# Finding a crystal with a chosen formation energy among crystals of space group C2/m

The target is a formation energy of -2.6082 eV/atom, within 0.1000 eV/atom. The candidates are 11 crystals of space group C2/m. One candidate at a time is calculated with LDA in VASP 6.6.1.

The following table shows the volume per atom for each candidate. The values come from earlier calculations.

```
candidate   volume per atom (Å³)
ScGaN2                    10.131
NbAl6Mo                   14.960
Sc2Al2InN5                10.124
RbYAl8                    20.823
CsYAl8                    21.351
Sc2Ti2O7                  12.660
Li3AlMo2O6                 8.523
GaCo2CuO4                  9.709
Hf3SnSe8                  23.973
KYAl8                     20.417
NbVGa6                    14.448
```

Among crystals of space group C2/m, a larger volume per atom mostly goes with a higher formation energy. This rule comes from earlier results. It is used to pick the next candidate.

The search starts with NbAl6Mo. The result is -0.3596 eV/atom.

This is above the target. The next candidate should have a smaller volume per atom. The choice is GaCo2CuO4 (9.709 Å³), which gives -1.2275 eV/atom.

The value is too high. The search moves to a smaller volume per atom. For Li3AlMo2O6, with 8.523 Å³, the result is -2.5706 eV/atom.

The crystal matches the target within the tolerance. No further candidates are needed.